Runs with PBEsol in VASP are used to find the biaxial strain in the (0001) plane at which CaMg2Sb2 (P-3m1) reaches a minimum direct gap of 1.688 eV. A deviation of up to 0.020 eV is accepted. We can run at -1.5, -1, -0.5 and 0 %. No other settings are possible.

We start at -1 %. The result is 1.578 eV.

The value is too low. With one point the direction is unclear. At 0 %, the second run gives 1.361 eV.

By a linear estimate, the target lies at about -1.51 %. The next run is at -1.5 %, the nearest available setting. It yields 1.691 eV.

This result meets the target. The search stops after three runs.